The task is to find, among 8 crystals of space group Im-3m, a crystal with a shear modulus of 11.5 GPa, within 2.0 GPa. Candidates are calculated one at a time with PET-OMAD-S in UPET 0.3.1.

Previously calculated values of mean nearest-neighbour distance are as follows.

| candidate | mean nearest-neighbour distance (Å) |
|---|---|
| MgCd3Ag4 | 2.859 |
| Ti3Ru4Si | 2.602 |
| Mg4Tl3Ag | 3.056 |
| Sc4AgRh3 | 2.795 |
| Ti4FeRe3 | 2.642 |
| Sc4Ag3Rh | 2.880 |
| Y3ScCu4 | 2.922 |
| Sr3CaPb12 | 3.450 |

The choice of candidates follows a trend seen in earlier results for crystals of space group Im-3m, where a larger mean nearest-neighbour distance mostly goes with a lower shear modulus.

The search starts with Sc4AgRh3, which gives 40.0 GPa. This is above the target, so the next candidate has a larger mean nearest-neighbour distance: Y3ScCu4, with a mean nearest-neighbour distance of 2.922 Å. It gives 35.0 GPa. The result is too high. The next candidate, Mg4Tl3Ag, has a larger mean nearest-neighbour distance (3.056 Å) and gives 12.2 GPa. This crystal therefore meets the criterion, and the search stops after three runs.